For BaTe (rock salt), the share of Ba replaced by Pb is varied until the calculated lattice parameter a equals 6.9130 Å within 0.0200 Å. All runs use PBE in GPAW. Only the following settings can be evaluated: 0, 25, 50, 75 and 100 %.

The search begins at 25 %, which gives 6.9709 Å. With the value too high and only one run available, the correct direction is unknown. A run at 50 % gives 6.8475 Å. The target of 6.9130 Å lies between the results for the neighbouring settings 25 % and 50 %, but neither result is within the tolerance. The closest is 25 %, with 6.9709 Å. A straight line between the two results reaches the target at about 37 %.